This entry documents a search for the strain along [001] under uniaxial stress at which Si11GeN16 (P1) attains a transverse strain of −0.510 % (tolerance 0.050 %), using r2SCAN in VASP. Results exist for the settings -2, -1, +1 and +2 % only. Intermediate settings were not computed.

The search begins at −2 %, where the result is 0.499 %. As a crystal that is stretched in one direction usually shrinks across it, and the value obtained so far was too high, the search continued with +1 %. The result was −0.241 %. From the last two points, a linear estimate puts the target at roughly +2.1 %. The nearest setting is +2 %, where the result is −0.481 %. As the result falls within the tolerance, the search is complete.